At which pressure does the lattice parameter a of Si5Ge2Sn2C (Imm2) come to 3.792 Å, within 0.005 Å? Calculations with PET-MAD-S 1.6 in UPET answer this. Runs are available only at the following settings: 0, 1.5, 3 and 6 GPa.

Starting at 0 GPa, the calculation gives 3.819 Å. Value so far: too high. Known behaviour: pressure usually shortens the lattice parameters. Next setting: 3 GPa, result 3.767 Å. From a straight line through the two latest results, the target falls at roughly 1.6 GPa. The closest available setting is 1.5 GPa. It yields 3.792 Å. The result meets the target of 3.792 Å within tolerance. The search ends after three runs.